Finding the strain along [1-100] under uniaxial stress that gives Hf3V2Te2Se8 (P3m1) a chosen density

My aim was to find the strain along [1-100] under uniaxial stress for which the density of Hf3V2Te2Se8 (P3m1) comes to 7.36 g/cm³ with an accuracy of 0.01 g/cm³. I did this with PBE+D3(BJ) in VASP. The settings available to me were -0.75, 0, +0.75 and +1.5 %, and no others.

My first run, at 0 %, gave 7.39 g/cm³. The value so far was too high. Since stretching a crystal usually lowers its density, I moved to +0.75 %, which gave 7.36 g/cm³. Because this result is within the tolerance of the target, I did not need any further runs.